# Choice of pressure to reach a specified volume per atom for SrZrAl2O6 (P4/mmm)

This section determines, by r2SCAN+D3(BJ) calculations in the unnamed code, the pressure that brings the volume per atom of SrZrAl2O6 (P4/mmm) to 9.66 Å³ with a tolerance of 0.01 Å³. It should be borne in mind that the workflow permits runs at 0, 2, 4 and 6 GPa alone.

Run one is made at 0 GPa and gives 9.91 Å³. The value so far is too high. Since pressure lowers the volume per atom, the next setting lies on the side this indicates, and 2 GPa gives 9.82 Å³. The last two points, joined by a straight line, meet the target at around 5.6 GPa. Taking the nearest available setting, 6 GPa, the result is 9.65 Å³. The result is within tolerance, which concludes the search.